We sought the biaxial strain in its plane at which the mean nearest-neighbour distance of WMoTe2S2 (single layer) reaches 2.5593 Å, within 0.0009 Å, using PBE calculations in CP2K. Calculations are available only at 0, +1, +2 and +4 %.

We started at 0 % and obtained 2.5419 Å. So far the result is too low. It is known that stretching a crystal usually moves its atoms apart. The search therefore moves to +1 %. There the value is 2.5466 Å. From the last two runs, a linear estimate puts the target at about +3.7 %. The run at the nearest setting, +4 %, yielded 2.5592 Å. This lies within the tolerance of the target value. No further runs are needed.